The aim here is to find the pressure that gives CuPd (CsCl type) a product of resistivity and mean free path of 8.6 ×10⁻¹⁶ Ω m², within 0.1 ×10⁻¹⁶ Ω m². All runs use PBEsol, in the unnamed code. The calculations cover only the settings 0, 5, 10 and 20 GPa.

At 20 GPa, the first run gives 7.6 ×10⁻¹⁶ Ω m². Too low a result at the end of the range leaves only one direction open. The first run gave such a result. The next run therefore uses 5 GPa. It yields 8.3 ×10⁻¹⁶ Ω m². A straight line through the last two points crosses the target at about -1.4 GPa. The run at 0 GPa, the nearest setting, gives 8.6 ×10⁻¹⁶ Ω m². This meets the target of 8.6 ×10⁻¹⁶ Ω m² within the tolerance. The search is complete.